# Finding the pressure that gives Ga5As3N2 (Imm2) the wanted mean nearest-neighbour distance

This entry searches for the pressure at which the mean nearest-neighbour distance of Ga5As3N2 (Imm2) is 2.089 Å, allowing 0.002 Å. PBEsol calculations in VASP 6.6.1 supply the values. For reference, the settings that can be run are 0, 3, 6 and 12 GPa. Values in between cannot be computed directly.

The first run, at 0 GPa, gives 2.139 Å. The value so far is too high. Since pressure usually brings the atoms closer together, the next run moves to 6 GPa, which gives 2.113 Å.

The straight line through the two latest points crosses the target at roughly 11.5 GPa. At 12 GPa, the nearest setting, the value is 2.089 Å. This meets the target of 2.089 Å within the tolerance, which ends the search.